Matching a target minimum optical phonon frequency across crystals of space group R3 that contain sulfur

Which of 13 crystals of space group R3 that contain sulfur reaches a minimum optical phonon frequency of 80.36 cm⁻¹, within 1.00 cm⁻¹? We answer this with PBEsol in VASP 6.6.1, calculating one candidate at a time. From earlier calculations, the mean nearest-neighbour distance of every candidate is known:

```
candidate,mean nearest-neighbour distance (Å)
Al2S3,2.2153
MgTiBi2S6,2.5008
Sc2AlGaS6,2.4054
MgTiIn2S6,2.4554
MgTiSb2S6,2.4760
Sc2GaInS6,2.4816
Ag3SBr,2.5485
ScAlGa2S6,2.3935
MgTiAs2S6,2.3695
AlGa3S6,2.3776
Ag3SCl,2.5127
AlGaIn2S6,2.4184
ScAl2InS6,2.4358
```

In earlier results, crystals of space group R3 that contain sulfur whose mean nearest-neighbour distance is larger mostly show a minimum optical phonon frequency that is lower. The choice of candidates relies on this.

AlGa3S6 comes first and gives a minimum optical phonon frequency of 81.89 cm⁻¹. That is too high, so the next candidate has a larger mean nearest-neighbour distance: ScAlGa2S6, at 2.3935 Å. It gives 80.36 cm⁻¹. This crystal meets the target, and the search ends.